Using the unnamed code and HSE06, the band gap of 12 crystals that contain magnesium is calculated candidate by candidate until one reaches 1.263 eV within 0.200 eV. Structural relaxation was not part of these runs: it had been done before with r2SCAN.

The table gives the known mean atomic mass of the candidates.

| candidate | mean atomic mass (u) |
|---|---|
| MgO (rock salt) | 20.2 |
| Mg3P2 (Pn-3m) | 27.0 |
| MgCdGe2P4 (I-4) | 50.7 |
| Mg2SnO4 (Pbam) | 33.0 |
| MgHg2S3 (Imm2) | 86.9 |
| Mg2Cd2HgTe5 (R3m) | 111.2 |
| MgGe2TeO6 (Fm-3m) | 39.3 |
| MgSc2GeO6 (P2_1/c) | 28.3 |
| MgSe (rock salt) | 51.6 |
| MgTaPt2 (P4/mmm) | 148.9 |
| Sr2MgTeO6 (Fm-3m) | 42.3 |
| Ca3Mg3N4 (C2) | 24.9 |

To guide the choice, we use a trend from earlier results for crystals that contain magnesium: those with a higher mean atomic mass mostly have a smaller band gap.

The first candidate is Sr2MgTeO6, whose band gap comes out as 4.485 eV. To bring the value down, MgHg2S3 is calculated (mean atomic mass 86.9 u, higher): 1.511 eV. To bring the result down, the search picks a crystal with a higher mean atomic mass: Mg2Cd2HgTe5 (111.2 u). It gives 1.290 eV. With this crystal the search ends after three runs.